**Control of volume per atom in Mo2Se3S (P3m1) by biaxial strain in the (0001) plane**

At which biaxial strain in the (0001) plane does the volume per atom of Mo2Se3S (P3m1) reach 18.540 Å³, within 0.040 Å³? This is answered by calculations with LDA in SIESTA. The setting can take only the values -1, 0, +1 and +2 %, and each run uses one of these.

We begin at 0 %, which yields 18.827 Å³. So far the value is too high. It is known that stretching a crystal usually gives it more volume. The search therefore moves to −1 %, with the result 18.545 Å³. This is within the tolerance, so the search ends.